Which of 9 crystals of three elements has a minimum direct gap of 1.4 eV, within 0.1 eV? We calculate the minimum direct gap for one candidate at a time with PBEsol in VASP. The table below gives the mean nearest-neighbour distance for each candidate, as obtained in earlier calculations.

| candidate | mean nearest-neighbour distance (Å) |
|---|---|
| Zr3GeO8 (Cm) | 1.98 |
| Zr3Hf2O10 (R-3m) | 2.18 |
| LiPbBr3 (cubic perovskite) | 3.16 |
| MoPbO4 (I4_1/a) | 1.92 |
| Si2GeO6 (C2/c) | 1.65 |
| LiBF4 (P-43m) | 1.50 |
| ZrSnN2 (Ima2) | 2.09 |
| Ce3HfO8 (P4/mmm) | 2.28 |
| Cs2SiSe4 (C2/m) | 2.66 |

For crystals of three elements, earlier results suggest that the minimum direct gap is mostly smaller where the mean nearest-neighbour distance is larger. We let this guide the search.

Zr3GeO8 goes first, with a minimum direct gap of 3.9 eV.

That is too high, so next comes a crystal with a larger mean nearest-neighbour distance: Cs2SiSe4, whose mean nearest-neighbour distance is 2.66 Å. It gives 1.9 eV.

Too high, so we move to a larger mean nearest-neighbour distance and try LiPbBr3 (3.16 Å). Its result is 1.4 eV.

This is the crystal we were looking for, and the search ends here.